Finding a crystal with a set effective electron mass among crystals that contain germanium

The question was which of 10 crystals that contain germanium has an effective electron mass of 0.295 mₑ, within 0.010 mₑ. We calculated the effective electron mass for one candidate at a time with PBE in SIESTA. The structures used here had been relaxed beforehand with PBEsol.

Each candidate's band gap had been calculated earlier. These values are given below.

```
candidate,band gap (eV)
ZrHfGe2O8 (C222),2.92
Si2GeN4 (Pm),3.77
ZrHfGe2O8 (Pmm2),1.02
ZrHfGe2O8 (Amm2),1.00
Sc2SiGeO7 (Cm),4.45
SiGeSn2O8 (C2),2.68
ScInSiGeO7 (P1),3.37
Mg4Si2GeSnN8 (P1),2.82
ZrGeO4 (R-3m),1.68
Si3Ge3N8 (Cc),3.55
```

Earlier results had shown that, for crystals that contain germanium, the band gap and effective electron mass mostly rise together, a larger band gap going with a larger effective electron mass. This informed the choice. We started with ZrHfGe2O8 (C222), which gave 0.570 mₑ. The value was above the target. We moved to a smaller band gap and took Mg4Si2GeSnN8 (2.82 eV), which gave 0.289 mₑ. It was within the tolerance, so this crystal was the one sought and the search stopped.